We want a crystal with a minimum direct gap of 4.547 eV, to within 0.200 eV, from a list of 8 crystals that contain lutetium. The calculations, with r2SCAN in GPAW, go one candidate at a time. These calculations start from structures that had already been relaxed, using PBEsol rather than the method applied here.

The following table shows the mean atomic mass of each candidate, a property available before the search begins.

```
candidate          mean atomic mass (u)
KLuS2 (R-3m)                         70
KLuF4 (R-3m)                         48
KLuHf2Se6 (Amm2)                    104
LuBO3 (R-3c)                         47
LuGa2InO6 (R3)                       53
LuCuBrN (P3m1)                       83
LuGa2InO6 (P-3m1)                    53
LuNbO4 (I4_1/amd)                    55
```

For crystals that contain lutetium, earlier results suggest a useful rule: where the mean atomic mass is higher, the minimum direct gap is mostly smaller. This helps decide which candidate to try.

The first candidate is KLuS2, whose minimum direct gap comes out at 3.530 eV. Too low, so we move to a lower mean atomic mass. The choice is LuNbO4, whose mean atomic mass is 55 u, and its result is 4.481 eV. With this, the target of 4.547 eV is met within the tolerance, and the search among the crystals is over.